### Matching a required mean nearest-neighbour distance among crystals of space group I-4

Among 10 crystals of space group I-4, one with a mean nearest-neighbour distance of 1.84 Å, within 0.02 Å, is sought. Calculations use MACE-MPA-0+D3(BJ) in MACE, one candidate per run. Known mean atomic mass for all candidates is listed below.

| candidate | mean atomic mass (u) |
|---|---|
| Zr2SiPbO8 | 45 |
| RbLaAu4O8 | 81 |
| In2HgTe4 | 134 |
| ErYV2O8 | 41 |
| ZrHf2SiO8 | 50 |
| HfTiGe2O8 | 42 |
| Mg2SiSnN4 | 31 |
| MgAg2GeS4 | 55 |
| ZnAg2SiSe4 | 78 |
| AlAsO4 | 28 |

Among crystals of space group I-4, a higher mean atomic mass has mostly gone with a larger mean nearest-neighbour distance in earlier results. The search uses this to choose candidates. Zr2SiPbO8 is calculated first and gives 1.92 Å. ErYV2O8 follows, chosen for its lower mean atomic mass of 41 u. Result: 1.85 Å. ErYV2O8 meets the target with 1.85 Å, after two runs.